Goal of this search: a mean nearest-neighbour distance of 1.723 Å for TiGe2O6 (C222), with a tolerance of 0.001 Å. The setting varied is pressure. Calculations use PBEsol in VASP. For this search, the available settings are 0, 2.5, 5 and 7.5 GPa. Values in between cannot be calculated.

First try: 0 GPa. This gives 1.747 Å. Here the result is too high. It is known that pressure usually brings the atoms closer together. Following this, we try 5 GPa. It yields 1.730 Å. Next comes a linear estimate. The last two runs point to about 7.1 GPa. At 7.5 GPa, the closest setting, the result is 1.723 Å. This is within the tolerance. The search ends.